### Value of biaxial strain in the (001) plane giving a required in-plane stress for In2WO6 (P4_2/mnm)

At which biaxial strain in the (001) plane does the in-plane stress of In2WO6 (P4_2/mnm) reach -5.71 GPa, within 0.60 GPa? Calculations with PBE in the unnamed plane-wave code answer this. The settings open to calculation are -2, -1, +1 and +2 %, and no others.

Starting at +2 % gives 5.22 GPa. So far the result is too high, and because more stretching needs more tensile stress, the search moves to +1 %: 2.71 GPa.

Taking the last two runs as a straight line, the target falls at about -2.4 %. The closest setting available, -2 %, yields -5.91 GPa. This meets the target within the tolerance. The search ends after three runs.